We want to find the pressure at which Al2GaInSbAs3 (P2_1) has a lattice parameter a of 5.96 Å, give or take 0.01 Å. The runs use PW91 in SIESTA. The set of settings that can be run is fixed to 0, 1.5, 3, 4.5 and 6 GPa.

At 0 GPa, the first calculation comes out at 5.99 Å. The current result is too high. It is known that pressure usually shortens the lattice parameters, so the search continues with 1.5 GPa. This gives 5.94 Å. Neither 0 GPa nor 1.5 GPa gives a result within the tolerance, although the target 5.96 Å lies between them and no setting sits in between. We report 1.5 GPa as the closest, with 5.94 Å. Drawing a straight line between the two results suggests the target would be reached near 0.9 GPa.